The question was at which strain along [001] under uniaxial stress the minimum direct gap of LiF (rock salt) reaches 8.974 eV, to within 0.005 eV. I've tried to answer it with WC calculations in FLEUR. For the geometries, I used structures that had been relaxed with PBEsol beforehand. The calculations can only be run at 0, +0.5, +1 and +1.5 %.

I started at 0 %, which gave 9.065 eV. The first run used a setting at one end of the range, and its result was too high. That leaves only the settings on one side, so I tried +1 % next, which gave 9.003 eV.

A linear estimate from the last two points puts the target at roughly +1.47 %, so the next run was at +1.5 %, the closest available setting, giving 8.972 eV. That falls within the tolerance, so no further runs were needed.

For reference, here are all the runs described above, in the order I did them.

```
strain (%)  minimum direct gap (eV)
0                             9.065
1                             9.003
1.5                           8.972
```